The bulk modulus of crystals that contain lithium and the search for a wanted value

We seek, among 14 crystals that contain lithium, a crystal with a bulk modulus of 222.6 GPa to within 3.0 GPa. Each candidate is calculated in turn with r2SCAN, using GPAW. Previous calculations have already established the volume per atom of the candidates, and these values are listed here.

```
candidate              volume per atom (Å³)
LiMgAl (half-Heusler)                20.751
Li2AgSn (Heusler)                    17.140
Li2CdSi (Heusler)                    15.770
NaLi2P (Heusler)                     15.210
LiCdPtSn (F-43m)                     17.555
Li2S (P6_3/mmc)                      15.773
Li2CdPb (Heusler)                    19.692
LiGaGe (half-Heusler)                17.683
Na5Li3 (Im-3m)                       31.552
LiSc2Rh (Heusler)                    17.617
LiMgAs (half-Heusler)                19.621
Li6CdCl8 (Fm-3m)                     18.643
LiCrRu2 (Heusler)                    12.198
Li2InNi (F-43m)                      14.645
```

Earlier results for crystals that contain lithium show that those with a larger volume per atom mostly have a lower bulk modulus. This guides the choice among the candidates. Taking Li2S as the first candidate, we obtain a bulk modulus of 39.5 GPa. As the last result is too low, we move to LiCrRu2, whose volume per atom is smaller at 12.198 Å³, and obtain 224.6 GPa. That agrees with 222.6 GPa within the tolerance, so this crystal is the one we were looking for.